The surface energy of films with (001) faces that contain tungsten and the choice of a crystal

Calculations with MACE-MPA-0 in MACE, one candidate at a time, are to find which of 15 films with (001) faces that contain tungsten has a surface energy of 4.1 J/m² within 0.1 J/m².

The table below lists the mean nearest-neighbour distance of every candidate, taken from earlier calculations.

| candidate | crystal structure | film | mean nearest-neighbour distance (Å) |
|---|---|---|---|
| W2Mo5(001) | C2/m | 5.2 Å | 2.59 |
| TiWO4(001) | P2/c | 4.9 Å | 1.88 |
| W3Si5Ge(001) | C2 | 13.3 Å | 2.54 |
| VW2(001) | Fmmm | 13.0 Å | 2.68 |
| W3Mo2Si10(001) | Fmmm | 11.3 Å | 2.54 |
| W2Si3Ge(001) | Imma | 4.0 Å | 2.49 |
| Ni4W(001) | I4/m | 5.3 Å | 2.53 |
| ZnWO4(001) | P2/c | 10.0 Å | 1.88 |
| WMo2Si6(001) | C222 | 13.2 Å | 2.54 |
| WMoSi4(001) | I4_1/amd | 3.9 Å | 2.50 |
| IrWO4(001) | P2_1/c | 7.8 Å | 1.93 |
| WSiGe(001) | Cmcm | 11.6 Å | 2.58 |
| WMo2(001) | Fmmm | 13.3 Å | 2.72 |
| W(001) | bcc | 15.9 Å | 2.73 |
| SrWO4(001) | I4_1/a | 11.8 Å | 1.95 |

In films with (001) faces that contain tungsten, as earlier results show, the surface energy mostly rises with the mean nearest-neighbour distance, being higher where the mean nearest-neighbour distance is larger, and the choice follows this.

1. The search starts with VW2(001), which gives 3.4 J/m².
2. The result is too low, which points to a larger mean nearest-neighbour distance. The next candidate is therefore W(001), with a mean nearest-neighbour distance of 2.73 Å, and it gives 4.1 J/m².

This is the crystal in question, and no further candidates need be examined.